I looked for the biaxial strain in the (100) plane that brings the strain normal to the plane of BaSrTi2O6 (P4/mmm) to 1.1 %, within 0.2 %, using CHGNet 0.3.0 in the chgnet package and trying one setting after another. Runs are possible only at -2.4, -1.2, +1.2 and +2.4 %, so that is the set of settings to choose from.

The first setting was +2.4 %, with a result of -1.8 %.

Since the value was too low and a crystal that is stretched in a plane usually gets thinner across it, the sensible next step was -1.2 %. It gave 1.1 %. Since this lies within the tolerance, the search was complete after two runs.